Which of 12 crystals that contain boron has an effective electron mass of 0.810 mₑ, within 0.009 mₑ? We calculate the effective electron mass one candidate at a time with PBEsol in VASP. The table below lists the band gap for each candidate, taken from earlier calculations.

```
candidate	band gap (eV)
Al6GaBN8 (F-43m)	3.09
BPO4 (P1)	5.45
ScGa2BN4 (Pm)	2.44
B3PN2 (I-4m2)	1.11
AlGaB2N4 (R3m)	2.58
Ga3B3AsN5 (Cm)	0.57
MgAgBO3 (P6_3/mmc)	0.56
AlB5N6 (R3)	4.99
B4Sb2AsP (I-42m)	0.62
B6Sb5P (P31m)	0.69
Sc3In4BN8 (P3m1)	0.45
Al5BP6 (P3m1)	0.79
```

The choice is guided by earlier results for crystals that contain boron, where a larger band gap mostly went along with a larger effective electron mass.

First up is AlGaB2N4, which gives 0.407 mₑ. Because the result is too low, AlB5N6 is calculated next. Its band gap of 4.99 eV is larger, and it yields 0.452 mₑ. That's too low, so next is a crystal with a larger band gap: BPO4, at 5.45 eV. It gives 0.809 mₑ. The value is within the tolerance, so the search ends with this crystal after three runs.